## Search over biaxial strain in the (001) plane for a target mean nearest-neighbour distance in HgCdSe2 (P-4m2)

The objective was a mean nearest-neighbour distance of 2.660 Å (tolerance 0.001 Å) for HgCdSe2 (P-4m2), adjusted through the biaxial strain in the (001) plane. Runs were done in VASP 6.6.1 with r2SCAN. The available runs covered -1, -0.5, 0, +0.5 and +1 %, and nothing in between or beyond.

The search started at +1 %, which gave 2.670 Å. Because stretching a crystal usually moves its atoms apart, and because the value so far was too high, the search continued with +0.5 %. This run gave 2.667 Å. A linear estimate from the last two results put the target at about −0.67 %. The run was made at −0.5 %, the closest setting, and gave 2.663 Å. A straight-line estimate through the last two results gave roughly −1.25 %. Rounded to the nearest available setting, −1 %, this yielded 2.660 Å. The tolerance was met, and the search ended here.